I want to find the biaxial strain in the (0001) plane at which the mean nearest-neighbour distance of AlIn4P5 (R3m) reaches 2.4571 Å, within 0.0020 Å, using LDA calculations in CP2K 2026.2. For this, I am restricted to runs at -3, -2, -1 and 0 %.

At 0 % the result is 2.4691 Å. So far the result is too high. I know that stretching a crystal usually moves its atoms apart, so the next setting to try was −2 %. It gave 2.4474 Å. The linear estimate from the last two runs is about −1.1 %. I used −1 %, the closest setting, and got 2.4580 Å. Good enough: the result is within tolerance, and I made three runs in total.